We want to find the biaxial strain in its plane at which the maximum zone-centre phonon frequency without LO shift of BN (single layer) reaches 1239.64 cm⁻¹, within 6.00 cm⁻¹. We answer this with calculations using PBEsol in VASP. The runs are limited to 0, +0.75, +1.5 and +2.25 %.

The first run is at 0 %. It gives 1359.27 cm⁻¹. The search started at one end of the range, and the result was too high. That leaves only the settings on one side. I chose +0.75 % for the next run. The result was 1318.13 cm⁻¹. A straight line through the last two runs reaches the target at about +2.18 %. The nearest setting we can use is +2.25 %. It gives 1238.51 cm⁻¹. So the target of 1239.64 cm⁻¹ is met within the tolerance. It took three runs.